## Picking one of the crystals that contain magnesium by its bulk modulus

The question here is which of 13 crystals that contain magnesium has a bulk modulus of 67 GPa, within 3 GPa. The bulk modulus is calculated with SevenNet-l3i5 in SevenNet, one candidate at a time.

We already have the formation energy of each candidate from earlier calculations. I have listed them here:

```
candidate   structure  formation energy (eV/atom)
MgZnSi2O6        P2/m                       −2.30
MgPbSeS        P4/mmm                       −0.77
MgScGe       P6_3/mmc                       −0.43
MgZn3Se2S2        R3m                       −0.91
Mg4ScNbO8         I-4                       −2.69
MgScInC         P-6m2                       −0.17
Mg3AsP           Pmm2                       −0.58
Mg4SnPbO8       F-43m                       −2.06
MgZn3Cd2O6         Cm                       −1.46
MgZnCd2O4        Amm2                       −1.49
MgZn4CdO6          Cm                       −1.55
MgZnO2         Pmn2_1                       −2.02
Mg3GaInO6         R3m                       −2.24
```

Among crystals that contain magnesium, a higher formation energy has mostly gone with a lower bulk modulus in earlier results. That helped decide which candidate to try. I started with MgScInC, which gave 53 GPa. The value is too low, so the next choice was Mg3AsP, whose formation energy is lower at −0.58 eV/atom. It came out at 53 GPa. The result lies below the target. The next candidate was MgZn3Se2S2, with a lower formation energy of −0.91 eV/atom, and it gave 60 GPa. From the two latest results, a straight line suggests a formation energy of roughly −1.24 eV/atom. Among the remaining candidates, MgZn3Cd2O6 is closest with −1.46 eV/atom. Its result was 113 GPa. To answer your question: we did not find a match. The rule guiding the search, together with what we have computed, puts the formation energy of the wanted crystal somewhere from −1.46 eV/atom to −0.91 eV/atom. None of the candidates we have not yet tried lies in that window. The nearest result was that of MgZn3Se2S2, with 60 GPa.